Finding the biaxial strain in the (0001) plane that gives HfCd2 (P6_3/mmc) the wanted volume per atom

Goal: find the biaxial strain in the (0001) plane at which HfCd2 (P6_3/mmc) has a volume per atom of 20.650 Å³, give or take 0.050 Å³. Method: PBEsol in VASP. The runs are limited to the following settings: -2, -1, 0, +1 and +2 %.

Starting at 0 % gives 20.136 Å³.

Stretching a crystal usually gives it more volume. Given that the value is too low, +2 % is the sensible next setting, and it gives 20.626 Å³.

With 20.626 Å³ at +2 %, the target is met. The search took two runs in all.